We sought the biaxial strain in the (010) plane at which Si3GeO8 (C2/m) had a minimum direct gap of 4.69 eV, within 0.02 eV, and answered the question with r2SCAN in VASP. Calculations could be performed at -1, 0, +1 and +2 %, and at these settings alone.

The value obtained in the first run, at 0 %, was 4.82 eV. The value was too high. Since one run alone did not indicate the direction, a second one followed at +1 %, giving 4.70 eV. It fell within the tolerance, so the search stopped at this point.